For TaC (rock salt), the task is to find the share of C replaced by P at which the density of states near the Fermi level comes to 0.38 states/eV per atom, give or take 0.01 states/eV per atom. The runs were done with LDA in GPAW. Since the calculations can only be done at 25, 50, 75 and 100 %, the question really comes down to which of these settings gets closest.

The first run, at 100 %, gives 0.63 states/eV per atom.

Starting at an extreme setting has a useful consequence here: the value was too high, so every remaining candidate lies on the same side. The next run used 50 % and returned 0.46 states/eV per atom.

The last two points, joined by a straight line, hit the target at about 26 %. The nearest setting to that is 25 %, which comes out at 0.38 states/eV per atom.

That is close enough to 0.38 states/eV per atom, so no further runs were needed.

For reference, here is every run in the order it was done.

```
share replaced (%)  DOS within 0.4 eV of the Fermi level (states/eV per atom)
100                                                                      0.63
50                                                                       0.46
25                                                                       0.38
```